The biaxial strain in the (111) plane is sought at which the volume per atom of AlRu (CsCl type) reaches 13.384 Å³, within 0.020 Å³. This is answered by calculations with CHGNet 0.3.0 in the chgnet package. Calculations can be carried out at -1, 0, +1 and +2 %, and at no other settings.

First, 0 % is tried. It gives 13.482 Å³.

-1 % is chosen next. The reason is that the current value is too high and stretching a crystal usually gives it more volume. The run at -1 % gives 13.380 Å³. This lies within the tolerance of the target. The search is finished after two runs.